### Picking one of the crystals that contain molybdenum by its effective hole mass

Here we ask which of 15 crystals that contain molybdenum comes within 0.09 mₑ of an effective hole mass of 3.31 mₑ. Calculations with PBE+D3(BJ) in GPAW 26.7.0 are run for one candidate after another. Earlier calculations give us a starting point: the minimum direct gap of each candidate, shown in the table below.

| candidate | structure | minimum direct gap (eV) |
|---|---|---|
| Mo4Se3S5 | Cm | 1.300 |
| WMoSe3S | Cm | 1.270 |
| Mo3Te2Se3S | Cm | 1.172 |
| W2Mo2Te5S3 | Pm | 0.900 |
| Mo4SeS7 | P3m1 | 1.223 |
| WMo3Te2Se3S3 | Pm | 0.778 |
| WMo3TeS7 | P3m1 | 1.150 |
| W3MoSe4S4 | Pm | 1.192 |
| MoAsBr | R3m | 0.788 |
| MoTeSe | Cm | 0.963 |
| MoS2 | R3m | 1.752 |
| Mo2TeSe3 | Cm | 1.062 |
| Mo5Te3Se7 | Cm | 1.188 |
| V2MoSiO10 | P-4 | 1.683 |
| Mo4TeSeS6 | Pm | 1.091 |

When choosing among crystals that contain molybdenum, it helps that a larger minimum direct gap has mostly gone with a smaller effective hole mass in earlier results for such crystals. We let this guide the search. Starting with W2Mo2Te5S3, we find an effective hole mass of 2.25 mₑ. The result is below the target. We therefore move to a smaller minimum direct gap and try WMo3Te2Se3S3 (0.778 eV), which gives 3.27 mₑ. With that, this crystal meets the target of 3.31 mₑ, and no further candidates need checking.